**Crystals of space group R-3m selected by maximum zone-centre phonon frequency without LO shift**

Which of 12 crystals of space group R-3m has a maximum zone-centre phonon frequency without LO shift of 116.0 cm⁻¹, to within 20.0 cm⁻¹? The maximum zone-centre phonon frequency without LO shift is obtained candidate by candidate from PBE calculations in VASP.

The table below lists the mean nearest-neighbour distance of each candidate, taken from earlier calculations.

```json
[
  {"candidate": "CdPbSe2", "mean nearest-neighbour distance (Å)": 2.94},
  {"candidate": "RbYS2", "mean nearest-neighbour distance (Å)": 2.92},
  {"candidate": "TlSbTe2", "mean nearest-neighbour distance (Å)": 3.20},
  {"candidate": "B6Sb", "mean nearest-neighbour distance (Å)": 1.82},
  {"candidate": "Sr2SeO", "mean nearest-neighbour distance (Å)": 2.81},
  {"candidate": "NaBiF4", "mean nearest-neighbour distance (Å)": 2.37},
  {"candidate": "LiTaN2", "mean nearest-neighbour distance (Å)": 1.93},
  {"candidate": "KLi6BiO6", "mean nearest-neighbour distance (Å)": 2.06},
  {"candidate": "NaCrSe2", "mean nearest-neighbour distance (Å)": 2.68},
  {"candidate": "BaMgS2", "mean nearest-neighbour distance (Å)": 2.84},
  {"candidate": "Cs2Rb2PBr", "mean nearest-neighbour distance (Å)": 3.51},
  {"candidate": "ZrRuN2", "mean nearest-neighbour distance (Å)": 2.20}
]
```

The choice of candidates rests on a trend seen in earlier results for crystals of space group R-3m, where a larger mean nearest-neighbour distance mostly comes with a lower maximum zone-centre phonon frequency without LO shift.

The search begins with Sr2SeO, whose maximum zone-centre phonon frequency without LO shift comes out as 264.2 cm⁻¹.

A result above the target calls for a crystal with a larger mean nearest-neighbour distance. The next candidate, TlSbTe2 (3.20 Å), gives 129.5 cm⁻¹.

This crystal is therefore the one sought, and the search ends.